Screening crystals that contain magnesium for a chosen value of formation energy

Which of these 12 crystals that contain magnesium has a formation energy of −1.5893 eV/atom, within 0.1000 eV/atom? I answered this with SevenNet-l3i5 calculations in SevenNet 0.13.0, one candidate after another. For reference, here is the mean nearest-neighbour distance of every candidate from earlier calculations.

```
candidate                  mean nearest-neighbour distance (Å)
MgPb2TeO6 (Fm-3m)                                         2.14
Mg4CdO5 (I4/mmm)                                          2.11
MgCdS2O8 (Amm2)                                           1.59
MgAgF3 (cubic perovskite)                                 2.16
MgCdPb2Sb4 (I-4)                                          2.89
NaMgF3 (Cmcm)                                             2.07
MgBi2O6 (P4_2/mnm)                                        2.11
MgZn2Cd3O6 (Cm)                                           2.07
MgHg4Te4Se (I-4)                                          2.78
Mg5Ge (R32)                                               3.09
Mg4AsCl5 (P-62m)                                          2.53
MgCdTe2 (Cm)                                              2.83
```

I rely on a trend seen in earlier results for crystals that contain magnesium: those with a larger mean nearest-neighbour distance mostly have a higher formation energy.

For NaMgF3, the first candidate, I get −3.2484 eV/atom. To bring the value up I go to a larger mean nearest-neighbour distance: MgCdTe2 at 2.83 Å gives −0.6734 eV/atom. Going by a straight line through the last two results, the target lies near a mean nearest-neighbour distance of 2.56 Å. The closest remaining candidate is Mg4AsCl5, at 2.53 Å, which gives −1.5041 eV/atom. This is the crystal I was looking for.